The aim is to determine the share of Pb replaced by P for which KPb2 (cubic Laves) attains a density of 4.5 g/cm³, within a tolerance of 0.2 g/cm³. The calculations are carried out in GPAW 26.7.0 with r2SCAN. Calculations are available only at the following settings: 0, 25, 50, 75 and 100 %.

Starting at 25 %, the value obtained is 6.5 g/cm³.
The value is too high, and one run alone does not indicate how the setting should change. A second calculation at 0 % yields 7.1 g/cm³.
The last step moved the value away from the target, so the next run is made on the other side, at 50 %. It gives 5.5 g/cm³.
A straight line through the last two runs reaches the target at about 81 %. The nearest available setting is 75 %, which gives 4.4 g/cm³.
With this result inside the tolerance, the search is complete after four runs.